We look for the share of S replaced by Se at which Hf3P2S3 (P-62m) has a density of 7.4 g/cm³, within 0.1 g/cm³, using PBE in GPAW. Keep in mind that runs can be done only at 0, 33.3, 66.7 and 100 %.

Starting at 100 %, we get 8.3 g/cm³. An extreme setting was used first, and the result was too high. The remaining candidates all lie on one side of it. Next is 33.3 %, with a result of 7.7 g/cm³. The step helped but did not go far enough. At 0 %, further along, the result is 7.4 g/cm³. This meets the target of 7.4 g/cm³ within the tolerance, so no further runs are needed. In total the search took three runs.